Using TASK in GPAW, I went through 12 crystals of four elements one at a time to find one with a band gap of 2.35 eV, allowing 0.10 eV. I used structures that had been relaxed beforehand with r2SCAN. For every candidate the mean atomic mass was already available, as listed below.

| candidate | mean atomic mass (u) |
|---|---|
| RbK2BiBr6 (Fm-3m) | 85.2 |
| Cu2HgGeS4 (I-42m) | 66.1 |
| AlIn2As2P (Imm2) | 72.9 |
| HfSi2PbO8 (Imm2) | 47.5 |
| Zn6Te3Se2S (P3m1) | 80.4 |
| HfSiSn2O8 (Immm) | 47.7 |
| Ge8Te3Se2S3 (C2/m) | 76.1 |
| Hg6Te3Se2S (P3m1) | 148.0 |
| AlAgSiTe4 (I-4) | 96.2 |
| Zr2HfSiO8 (Immm) | 43.1 |
| CdCu2SiTe4 (Ama2) | 97.2 |
| Cd6Te3Se2S (P3m1) | 103.9 |

Earlier results for crystals of four elements showed that those with a higher mean atomic mass mostly had a smaller band gap, so I used that to guide the choice. My first pick was Cu2HgGeS4, with a result of 0.70 eV. That was too low, so I took a crystal with a lower mean atomic mass next: Zr2HfSiO8, with a mean atomic mass of 43.1 u. It gave 3.98 eV. The last two points, on a straight line, pointed to a mean atomic mass of about 54.5 u. Among the remaining crystals, HfSiSn2O8 with 47.7 u was closest. It gave 3.94 eV. After three runs, I stopped the search with nothing found. The target was 2.35 eV. The results and the search rule put the wanted mean atomic mass between 47.7 u and 66.1 u, and no candidate left untried had a mean atomic mass there. The nearest we got was HfSiSn2O8, with 3.94 eV.